Question: which of 12 crystals of space group P3m1 that contain nitrogen has a minimum optical phonon frequency of 73.3 cm⁻¹, within 5.0 cm⁻¹? The minimum optical phonon frequency is calculated with PET-MAD-S 1.6 in UPET, one candidate at a time. Earlier calculations give the volume per atom of each candidate:

\begin{tabular}{lr}
\hline
candidate & volume per atom (Å³) \\
\hline
Nb2VCN2 & 10.362 \\
LaAlInN3 & 12.836 \\
Al4In2As5N & 22.369 \\
YScAlN3 & 11.364 \\
YAlIn2N4 & 14.941 \\
InTlN2 & 16.535 \\
YGaN2 & 14.864 \\
Al4InBN6 & 10.520 \\
Ga3In3As2N4 & 16.887 \\
Hf2WCN2 & 11.394 \\
AlGaIn4N6 & 13.964 \\
InAlN2 & 12.874 \\
\hline
\end{tabular}

Earlier results for crystals of space group P3m1 that contain nitrogen show that a larger volume per atom mostly goes with a lower minimum optical phonon frequency, which guides the choice.

1. AlGaIn4N6 comes first. Its minimum optical phonon frequency is 52.3 cm⁻¹.
2. The result is too low. Next comes LaAlInN3, whose volume per atom is smaller (12.836 Å³). It gives 79.9 cm⁻¹.
3. Linear estimate: a volume per atom of about 13.106 Å³. Nearest remaining candidate InAlN2 (12.874 Å³), result 70.7 cm⁻¹.

With this result the search has found its crystal, after three runs.